What biaxial strain in the (001) plane brings the minimum direct gap of SrCaTaGaO6 (I-4) to 4.726 eV? We accept anything within 0.006 eV and find it with r2SCAN calculations in VASP. The list of possible settings is short: 0, +1.2, +2.4 and +3.6 %. Nothing outside that list can be run.

Starting at +2.4 %, we get 4.654 eV. Too low so far, and one run doesn't tell us the direction. We try +3.6 % next and get 4.602 eV.

The linear estimate from the last two runs is about +0.7 %. We take +1.2 %, the nearest setting we have, which gives 4.686 eV. Putting a straight line through the last two results puts the target at roughly +0.1 %. The closest setting is 0 %, and there we get 4.725 eV. This is close enough to 4.726 eV, and we can stop after four runs.